Which of 11 crystals that contain selenium has an isotopically pure lattice thermal conductivity at 300 K of 9.54 W/(m K), within 0.30 W/(m K)? We calculate the isotopically pure lattice thermal conductivity at 300 K for one candidate at a time. Each run uses PBEsol in the unnamed code. The transverse speed of sound of each candidate was calculated earlier. The next table gives these values.

| candidate | structure | transverse speed of sound (km/s) |
|---|---|---|
| Cd4Te2SeS | P3m1 | 1.595 |
| Hg4Te3Se | P-4m2 | 1.320 |
| Pb3SeS2 | P-3m1 | 2.002 |
| Zn5TeSeS3 | R3m | 2.488 |
| Pb8Te4SeS3 | R-3m | 1.876 |
| Zn4Te2SeS | P3m1 | 2.210 |
| Hg4SeS3 | Pmm2 | 1.397 |
| Cd5TeSeS3 | R3m | 1.710 |
| MgCdSeS | Pmm2 | 1.997 |
| Cu2AgPSe4 | I-42m | 1.912 |
| Cd5HgTe4Se2 | P3m1 | 1.485 |

We know something about crystals that contain selenium from earlier results. Their transverse speed of sound and isotopically pure lattice thermal conductivity at 300 K mostly rise together. So a candidate with a higher transverse speed of sound likely has a higher isotopically pure lattice thermal conductivity at 300 K.

MgCdSeS is calculated first. Its isotopically pure lattice thermal conductivity at 300 K is 8.20 W/(m K). This is too low. So we pick a crystal with a higher transverse speed of sound: Zn4Te2SeS, with 2.210 km/s. It gives 7.86 W/(m K). The result for Zn4Te2SeS moved away from the target. This goes against the rule of thumb. So the transverse speed of sound is not all that counts. We continue the search. We are below the target. Next is Zn5TeSeS3, with a higher transverse speed of sound of 2.488 km/s. Its result is 9.42 W/(m K). The value agrees with 9.54 W/(m K) within the tolerance. So this crystal is the one we wanted.